In this example we search among 11 point defects in crystals that contain bismuth. The goal is a change in volume per atom of 0.8 %, within 0.2 %. We run r2SCAN+D3(BJ) calculations in GPAW 26.7.0, one candidate after another. We already know the distance to the site's neighbours for every candidate from earlier calculations. Here they are.

| candidate | crystal structure | defect | mean distance to neighbours (Å) |
|---|---|---|---|
| BiTeCl | P6_3mc | Se-doped, cell of 24 atoms | 2.921 |
| BiSbTe2Se | P2/m | 25% I | 3.239 |
| Bi2S3 | R-3m | 8.33% Sb | 2.990 |
| Bi2TeSe2 | R-3m | 12.5% As | 2.843 |
| BiIO | P4/nmm | Sn-doped, cell of 24 atoms | 2.192 |
| BiSCl | Pnma | 25% P | 2.671 |
| BiSbTe3 | P3m1 | 11.1% As | 3.001 |
| Bi4As2Se3 | P-3m1 | Sn-doped, cell of 36 atoms | 3.033 |
| Bi5SbTe5Se4 | P3m1 | 25% I | 3.217 |
| BiSbTeSe2 | Cm | Cl-doped, cell of 30 atoms | 2.975 |
| BiSbSe3 | Pnma | 25% Sn | 3.024 |

Here is a useful pattern from earlier results. Among point defects in crystals that contain bismuth, the change in volume per atom is mostly larger when the distance to the site's neighbours is larger. This guides the search.

The search starts at BiSbTe2Se with 25% I. There the change in volume per atom is 3.3 %. The value lies above the target. The next candidate should have a smaller distance to the site's neighbours. Cl-doped BiSbTeSe2 has 2.975 Å, and it gives 0.7 %. This crystal fits. The search is over.